This section finds the biaxial strain in the (100) plane that gives TiTaAl4 (Imma) a density of 5.77 g/cm³, within 0.01 g/cm³. All runs used PBEsol as implemented in VASP 6.6.1. Only 0, +0.8, +1.6 and +2.4 % are available as settings for the runs.

Starting at 0 %, we obtain 5.94 g/cm³.

The current result is too high. Because stretching a crystal usually lowers its density, the search moved to +1.6 %, which gave 5.82 g/cm³.

A straight line through the last two runs points to about +2.27 %. The run at +2.4 %, the nearest setting, gives 5.77 g/cm³.

The target was 5.77 g/cm³, and this result is within the tolerance. The search ended after three runs.

We list the runs in the table below. They appear in the order in which they were made.

```
strain (%)  density (g/cm³)
0                      5.94
1.6                    5.82
2.4                    5.77
```